Task: set the pressure so that the mean nearest-neighbour distance of K3Sb (Fm-3m) is 3.389 Å, within 0.009 Å. Method: LDA. Program: Quantum ESPRESSO. Runs are possible only at 0, 1, 2, 3 and 4 GPa.

At 0 GPa, the first run gives 3.544 Å.

The value so far is too high. Since pressure usually brings the atoms closer together, the next setting is 1 GPa. It gives 3.483 Å.

The last two runs define a straight line. It meets the target near 2.5 GPa. The closest setting is 3 GPa, which gives 3.393 Å.

The result is close enough to the target. No further run is needed.